**Choosing among crystals that contain indium to match a set maximum zone-centre phonon frequency without LO shift**

The question here is which of 14 crystals that contain indium has a maximum zone-centre phonon frequency without LO shift of 119.20 cm⁻¹, to within 20.00 cm⁻¹. We calculate the maximum zone-centre phonon frequency without LO shift for one candidate at a time with AM05 in SIESTA 5.4.2.

The table below lists the mean nearest-neighbour distance for each candidate, taken from earlier calculations.

```
candidate      structure  mean nearest-neighbour distance (Å)
InBN2               P3m1                               1.7139
Sc2GaInS6          P-3m1                               2.5160
InPbI3              Cmcm                               3.2473
Sc3InN             Pm-3m                               2.3998
In2O               Pn-3m                               2.2041
InNi3             I4/mmm                               2.5660
InCu2Sb            P-6m2                               2.5910
LaIn3         Cu3Au type                               3.3375
YSc2InN4          I4/mmm                               2.3062
La3InN             Pm-3m                               2.7616
In4AsP3            P-4m2                               2.5794
Ga2InSb3            Imm2                               2.6911
AlGaIn2Sb4         P-42m                               2.7275
In2Au       antifluorite                               2.8337
```

Among crystals that contain indium, a larger mean nearest-neighbour distance has mostly gone with a lower maximum zone-centre phonon frequency without LO shift in earlier results. We use this to choose the next candidate.

The search begins with InNi3, giving 261.12 cm⁻¹. The result is too high. Choosing a larger mean nearest-neighbour distance, we take La3InN, whose mean nearest-neighbour distance is 2.7616 Å, and get 313.47 cm⁻¹. The result for La3InN has moved away from the target, against the rule of thumb, so the mean nearest-neighbour distance is clearly not all that counts. The search continues. Since the value is too high, a crystal with a larger mean nearest-neighbour distance comes next. That is InPbI3, at 3.2473 Å, and it yields 106.61 cm⁻¹. This is the crystal in question, found after three runs.